Calculations with PET-MAD-S 1.6+D3(BJ) in UPET are used to find the strain along [11-20] under uniaxial stress at which InSe (R3m) has a transverse strain of 0.45 %. A deviation of up to 0.05 % is accepted. A run can be set up at -2, -1, +1 and +2 %, but not at any other setting.

At -2 %, the first value is 0.54 %. So far the result is too high. It is known that a crystal that is stretched in one direction usually shrinks across it. This points to +1 % as the next setting, which gives -0.23 %. Since the target falls between the values at -2 % and +1 %, the next setting is -1 %. It gives 0.29 %. Among the available settings, none hits the target. The results for -2 % and -1 % bracket 0.45 %, and these two settings are neighbours. The better of them is -2 %, with 0.54 %. By linear interpolation, the target would be reached at roughly -1.6 %.